For Sc2AlGaN4 (Imm2), the question is which strain along [010] under uniaxial stress gives a mean nearest-neighbour distance of 2.0823 Å, with a tolerance of 0.0004 Å. The runs use MACE-MPA-0+D3(BJ) in MACE. Calculations are available only at 0, +0.5, +1 and +1.5 %.

At 0 %, the first calculation gives 2.0851 Å.

At the first setting, which lies at the edge of the range, the value was too high. The search continues on the only side left, with +0.5 %, and the result is 2.0822 Å.

The result is within the tolerance, and with that the search is complete after two runs.

To hit exactly 2.0823 Å, interpolation between the runs suggests a setting of about +0.483 %.